**Selecting from crystals of four elements by their elastic constants C11**

Which of 13 crystals of four elements has an elastic constant C11 of 60.8 GPa, within 8.0 GPa? To find out, the elastic constant C11 is calculated with SevenNet-0 in SevenNet for one candidate at a time. As a starting point, the volume per atom of each candidate is taken from earlier calculations and shown in the table.

| candidate | structure | volume per atom (Å³) |
|---|---|---|
| Cd5TeSe2S2 | I-4m2 | 29.553 |
| LaSc2TiO6 | P-3m1 | 13.537 |
| NaGdSeS | R3m | 25.118 |
| Sr2HfPbO6 | Fm-3m | 14.934 |
| CaMg2Sn2S5 | I4/mmm | 22.413 |
| Hf2FeNiO6 | R3 | 11.859 |
| ZrHfAl4C5 | R3m | 12.049 |
| AlGa3In2Sb6 | P3m1 | 32.170 |
| Cs2Sn2BrCl5 | I4/mmm | 36.663 |
| GaFeSb2O6 | R3 | 13.069 |
| ZnIn6GeN8 | P3m1 | 15.027 |
| Al4AgPtRu2 | R-3m | 14.300 |
| BaSn2PbO6 | P4/mmm | 14.377 |

Previous results for crystals of four elements indicate that a larger volume per atom mostly comes with a lower elastic constant C11. Candidates are chosen with this in mind.

1. A first calculation, for CaMg2Sn2S5, yields an elastic constant C11 of 87.7 GPa.
2. Above the target as it is, this result calls for a crystal with a larger volume per atom. The choice falls on NaGdSeS, with 25.118 Å³, which gives 77.2 GPa.
3. A linear estimate from the two latest results places the target near a volume per atom of 29.343 Å³. Among the remaining candidates, Cd5TeSe2S2 (29.553 Å³) is closest, and its result is 63.0 GPa.

That matches the target of 60.8 GPa within the tolerance, so this is the crystal that was looked for.